Finding the pressure for a target minimum direct gap in S (R-3)

At which pressure does the minimum direct gap of S (R-3) come to 2.87 eV? The answer is found by calculations with AK13 in VASP. A deviation of up to 0.04 eV is accepted. The structures used here come from a prior relaxation with HSE06+D3. The available settings are limited to 0, 2, 4 and 8 GPa.

The search starts at 8 GPa. The result is 2.37 eV. An extreme setting was used first. Its result is too low. This leaves the settings on one side only. The workflow selects 4 GPa from them and obtains 2.65 eV. The last two results define a straight line. This line meets the target at about 0.9 GPa. The next run uses the nearest setting, 0 GPa, and gives 3.26 eV. The linear estimate through the two latest points is 2.6 GPa. Rounded to an available setting, this is 2 GPa. The calculation there gives 2.88 eV. This value lies within the tolerance. The search is complete after four runs.